The question addressed here is which of 12 crystals that contain cobalt has a net spin moment per atom of 1.4 μB, within 0.1 μB. The net spin moment per atom is calculated for one candidate at a time with PBE in CP2K.

For each candidate the density of states near the Fermi level is known from prior calculations, as set out below.

```
candidate          DOS within 0.2 eV of the Fermi level (states/eV per atom)
CoPb2TeO6 (Fm-3m)                                                        0.6
TiCoNiCu (P4mm)                                                          0.4
FeCo2SnC (P4/mmm)                                                        0.5
Fe2CoNi (Pmm2)                                                           1.0
Al2CoAg (P4/mmm)                                                         0.5
Fe2CoAu (P4/mmm)                                                         1.0
Co2CuRu (P-6m2)                                                          1.0
Co2PdPt (C2/m)                                                           1.1
MnFe2CoPd2 (P2/m)                                                        0.8
FeCoNiPt (Pmmm)                                                          0.7
Mn4CoNi5 (P4/mmm)                                                        0.8
FeCoB2 (P2_1/m)                                                          0.6
```

For crystals that contain cobalt, the density of states near the Fermi level and the net spin moment per atom have been found to rise together in most cases, which informs the selection of the next candidate.

The first candidate is CoPb2TeO6, and its net spin moment per atom comes out at 0.3 μB. As the result is too low, Fe2CoNi is chosen next, its density of states near the Fermi level of 1.0 states/eV per atom being higher. It produces 1.9 μB. As the result is too high, MnFe2CoPd2 is chosen next, its density of states near the Fermi level of 0.8 states/eV per atom being lower. It produces 2.0 μB. For MnFe2CoPd2, the result moved away from the target in spite of the rule of thumb. Evidently the density of states near the Fermi level is not all that matters, and further candidates are considered. Since the value exceeds the target, the search turns to a crystal with a lower density of states near the Fermi level, namely FeCoNiPt (0.7 states/eV per atom). The result is 1.4 μB. The value lies within the tolerance of the target, and the crystal sought has been identified after four runs.